Problem: 11 crystals of space group C2/m are candidates for a longitudinal speed of sound of 6.1 km/s, within 0.2 km/s. We calculate them one by one with MACE-MPA-0+D3(BJ) in MACE.

Start from volume per atom, known for each candidate from earlier calculations.

```json
[
  {"candidate": "Y2Sc9GaN12", "volume per atom (Å³)": 11.6},
  {"candidate": "MgSiO3", "volume per atom (Å³)": 9.2},
  {"candidate": "Ca2TaBiO6", "volume per atom (Å³)": 14.1},
  {"candidate": "LaAlAu2O4", "volume per atom (Å³)": 14.6},
  {"candidate": "Mg4ZnO5", "volume per atom (Å³)": 9.4},
  {"candidate": "Cd2P2O7", "volume per atom (Å³)": 12.7},
  {"candidate": "LaAlCu2O4", "volume per atom (Å³)": 13.6},
  {"candidate": "LaAlAg2O4", "volume per atom (Å³)": 14.8},
  {"candidate": "AlInCu2O4", "volume per atom (Å³)": 12.0},
  {"candidate": "ScIn3Cu4O8", "volume per atom (Å³)": 13.7},
  {"candidate": "CaMg2Hg3O6", "volume per atom (Å³)": 14.7}
]
```

Earlier results for crystals of space group C2/m show that a larger volume per atom mostly goes with a lower longitudinal speed of sound. This guides the choice.

The search begins with LaAlAg2O4, giving 5.1 km/s.

The result is below the target, so we move to a smaller volume per atom and take LaAlCu2O4, at 13.6 Å³. Result: 5.7 km/s.

Linear estimate from the last two results: a volume per atom of about 12.8 Å³. The closest remaining candidate is Cd2P2O7, at 12.7 Å³. It gives 5.8 km/s.

The last two results, on a straight line, meet the target at a volume per atom of about 10.0 Å³. Nearest among those left: Mg4ZnO5, 9.4 Å³, giving 8.5 km/s.

By a straight line through the last two points, the target needs a volume per atom near 12.3 Å³. AlInCu2O4, with 12.0 Å³, is closest among the rest and yields 6.1 km/s.

The search ends here: this crystal is the one sought, after five runs.